This search goes through 10 crystals that contain caesium to find a minimum direct gap of 5.53 eV, within 0.10 eV. One candidate is calculated at a time, using HSE06 in VASP. The crystal structures were relaxed beforehand with PBEsol.

The mean atomic mass is already known for every candidate:

| candidate | mean atomic mass (u) |
|---|---|
| Cs2CdPbBr6 (Fm-3m) | 106.49 |
| CsRbNiF6 (F-43m) | 43.45 |
| Cs2NaAlCl6 (Fm-3m) | 52.85 |
| CsCuICl (P4/mmm) | 89.70 |
| Cs2GaAgCl6 (Fm-3m) | 65.61 |
| Cs2SnBr6 (Fm-3m) | 95.99 |
| Cs2CdPbI6 (Fm-3m) | 134.68 |
| Cs2CdPbCl6 (Fm-3m) | 79.81 |
| Cs2LiAgCl4 (P4mm) | 65.30 |
| Cs2NaScI6 (Fm-3m) | 109.52 |

Earlier results for crystals that contain caesium show that those with a higher mean atomic mass mostly have a smaller minimum direct gap. This guides the choice of the next candidate. First comes Cs2LiAgCl4, with a minimum direct gap of 4.97 eV. That is too low, so the next candidate has a lower mean atomic mass: Cs2NaAlCl6, with 52.85 u. It gives 5.59 eV. That matches the target of 5.53 eV, so this is the crystal sought. The search stops here.